At which strain along [110] under uniaxial stress does the uniaxial stress of ZrMo2 (cubic Laves) reach 1.63 GPa, within 0.20 GPa? This is answered here by calculations with PET-OMAD-S in UPET. For reference, the available settings are -1.6, -0.8, +0.8 and +1.6 %, and no others.

A first run is made at -1.6 %. The result is -1.94 GPa. The value so far is too low. Since more stretching needs more tensile stress, the next run moves to -0.8 %, which gives -0.98 GPa. From the last two runs, a linear estimate gives roughly +1.38 %. The next run is at +1.6 %, the nearest available setting, with a result of 1.73 GPa. The result meets the target within the tolerance, which ends the search after three runs.